We search 11 crystals of two elements for a band gap of 0.506 eV, allowing a deviation of 0.100 eV. The calculations, one candidate at a time, use PBEsol+D3 in SIESTA. Before these calculations, all structures were relaxed with a different method, PBE.

Below you find the mean atomic mass of each candidate, taken as known before the search starts.

| candidate | structure | mean atomic mass (u) |
|---|---|---|
| GaSb | zinc blende | 95.7 |
| AlN | P6_3/mmc | 20.5 |
| Si3N4 | P6_3/m | 20.0 |
| ZnO | wurtzite | 40.7 |
| Sn3N4 | P6_3/m | 58.9 |
| SiC | zinc blende | 20.0 |
| ZnS | P6_3mc | 48.7 |
| InN | wurtzite | 64.4 |
| Si3N4 | Fd-3m | 20.0 |
| SnO2 | Pa-3 | 50.2 |
| GaN | P6_3/mmc | 41.9 |

We can guide the search with a trend seen in earlier results for crystals of two elements: where the mean atomic mass is higher, the band gap is mostly smaller.

We start with Sn3N4, whose band gap comes out as 0.000 eV. Since we are below the target, the next candidate should have a lower mean atomic mass. We choose SnO2, whose mean atomic mass is 50.2 u, and get 0.449 eV. The search among the crystals is complete, since this one meets the target of 0.506 eV.